This memo records a search for the biaxial strain in the (001) plane at which NaCl (rock salt) reaches a density of 2.152 g/cm³, give or take 0.008 g/cm³. All runs use PET-OMAD-S in UPET 0.3.1. My runs are limited to -2.4, -1.2, 0, +1.2 and +2.4 %.

The first run, at −2.4 %, gives 2.285 g/cm³. Status: the value is too high. From physics, stretching a crystal usually lowers its density. I therefore ran −1.2 % next, which returned 2.241 g/cm³. A linear estimate from the last two points puts the target near +1.2 %. I ran the closest setting, +1.2 %, and got 2.157 g/cm³. This is close enough to the target of 2.152 g/cm³, and the search ends after three runs.